# Determination of the biaxial strain in the (001) plane that yields a target band gap in InF3 (ReO3 type)

At which biaxial strain in the (001) plane does the band gap of InF3 (ReO3 type) attain 4.014 eV, within a tolerance of 0.020 eV? This question is addressed by PBEsol calculations in GPAW. The set of settings at which runs were possible comprises -3.6, -2.4, -1.2 and 0 % and no others.

A first calculation is made at 0 %, giving 3.851 eV. A result that is too low at the outermost setting leaves only one direction open. The subsequent run therefore used -1.2 %, for which the value was 4.024 eV. The result agrees with the target of 4.014 eV within the tolerance, which concludes the search. From the interpolated results, exactly 4.014 eV corresponds to a setting of about -1.13 %.